At which share of Te replaced by Se does the volume per atom of Te (Pm-3m) reach 30.16 Å³, within 0.50 Å³? This is answered by calculations with PBEsol in GPAW 26.7.0. Calculations are available only at the following settings: 0, 25, 50, 75 and 100 %.

At 75 %, the starting point, the calculation gives 23.85 Å³.
The result falls short of the target. With only one run the direction is unclear, so 25 % is tried as a second point and gives 28.61 Å³.
From the last two results a linear estimate of 9 % follows. The nearest available setting to this is 0 %, which gives 30.99 Å³.
No available setting meets the target. The neighbouring settings 0 % and 25 % give results on either side of 30.16 Å³, yet both fall outside the tolerance. Of the two, 0 % comes closest at 30.99 Å³, and linear interpolation places the target at about 9 %.